Selection among crystals of four elements by maximum zone-centre phonon frequency without LO shift

Which of the 13 crystals of four elements has a maximum zone-centre phonon frequency without LO shift of 198.90 cm⁻¹, to within 20.00 cm⁻¹? Calculations with PBEsol in the unnamed code answer this, taking one candidate at a time. Known volume per atom of the candidates (earlier calculations):

```
candidate    structure  volume per atom (Å³)
BaCaTi2O6         P4mm                 12.01
Ga4SbAsP2        I-42m                 22.65
Ba3Ti2SnO9        Cmmm                 13.00
TiAlIrW          F-43m                 14.54
BaNa2SiTe4       I-42m                 33.80
Ta2NbSi2Ge4       C222                 15.32
Ta2VCN2           Amm2                 10.90
Al3Ga5As4P4         Cm                 21.45
NaMg2AlTe4       I-42m                 33.51
Ga4CdBi4S          R3m                 30.35
Cs2YAgBr6        Fm-3m                 34.13
Sr2MgMoO6         I4/m                 12.16
CdAg2SiS4        I-42m                 21.55
```

Earlier results for crystals of four elements show that those with a larger volume per atom mostly have a lower maximum zone-centre phonon frequency without LO shift. This guides the choice of the next candidate.

1. The first candidate is Ga4SbAsP2, with a maximum zone-centre phonon frequency without LO shift of 332.64 cm⁻¹.
2. The value is above the target, which calls for a larger volume per atom. Ga4CdBi4S, at 30.35 Å³, gives 301.87 cm⁻¹.
3. The result exceeds the target. The next candidate has a larger volume per atom: Cs2YAgBr6 (34.13 Å³), giving 194.79 cm⁻¹.

With this result the crystal matches the target of 198.90 cm⁻¹ within the tolerance, and the search stops.